Among 15 crystals of three elements, one with a minimum direct gap of 0.990 eV, within 0.200 eV, is sought. The minimum direct gap is obtained with r2SCAN in the unnamed plane-wave code, one candidate per run.

Earlier calculations give the mean nearest-neighbour distance for every candidate, as shown in the following table.

| candidate | mean nearest-neighbour distance (Å) |
|---|---|
| GaIn2N3 (I-4m2) | 2.0665 |
| NaNbO3 (R-3) | 1.9829 |
| LaScO3 (R-3c) | 2.1454 |
| Ga5AsP4 (Imm2) | 2.3671 |
| Ca3SiS (Imma) | 2.7731 |
| Si3SnO8 (Immm) | 1.7971 |
| ScAl3N4 (Pm-3m) | 2.0947 |
| Ta3VO10 (Pm) | 1.8379 |
| GeSn3O8 (P312) | 1.8452 |
| Cd5Se2S3 (I-4m2) | 2.5808 |
| ZrZnF6 (R-3) | 2.0157 |
| Y4Sb2S3 (P-43m) | 2.8214 |
| Ga2BP3 (Cmc2_1) | 2.1069 |
| SrTiO3 (R3c) | 2.0570 |
| Si4SnC5 (Cm) | 1.9043 |

The candidates are crystals of three elements. For such crystals of three elements, earlier results link a larger mean nearest-neighbour distance with a smaller minimum direct gap in most cases. The choice relies on this link.

The first calculation, for ZrZnF6, yields a minimum direct gap of 6.777 eV.

Above target. Next is Ca3SiS, chosen for its larger mean nearest-neighbour distance (2.7731 Å), with the result 0.875 eV.

This crystal meets the target, which ends the search.